Among 11 crystals that contain germanium, we look for a transverse speed of sound of 3.06 km/s within 0.10 km/s, running PET-OMat-S calculations in UPET 0.3.1 for one candidate at a time.

We already know the mean atomic mass of all candidates, as the following table shows.

\begin{tabular}{lr}
\hline
candidate & mean atomic mass (u) \\
\hline
NiPdSiGe (Pmm2) & 66 \\
LaAlAu3Ge (P2/m) & 138 \\
VMoSi3Ge (Amm2) & 51 \\
Co6Ni2SiGe3 (P3m1) & 60 \\
SiGe9 (Imm2) & 68 \\
LaFePdGe2 (F222) & 89 \\
Si5Ge5Pb2 (P3m1) & 76 \\
Mg2SiGeN4 (P2\_1) & 26 \\
PtGeO2 (R-3m) & 75 \\
Si3Ge2SnC2 (Cmm2) & 47 \\
HfTiSi2Ge2 (P2) & 71 \\
\hline
\end{tabular}

The choice follows a trend from earlier results for crystals that contain germanium: where the mean atomic mass is higher, the transverse speed of sound is mostly lower.

Our first calculation, for Mg2SiGeN4, yields a transverse speed of sound of 5.07 km/s. We are above the target and move to a higher mean atomic mass: PtGeO2, at 75 u, yields 2.09 km/s. By linear estimate from the last two results, the target lies near a mean atomic mass of 59 u. The closest remaining candidate, Co6Ni2SiGe3 at 60 u, gives 2.11 km/s. Too low. We therefore turn to Si3Ge2SnC2, whose mean atomic mass is lower at 47 u, and obtain 2.98 km/s. With this result the crystal matches 3.06 km/s, and the search stops after four runs.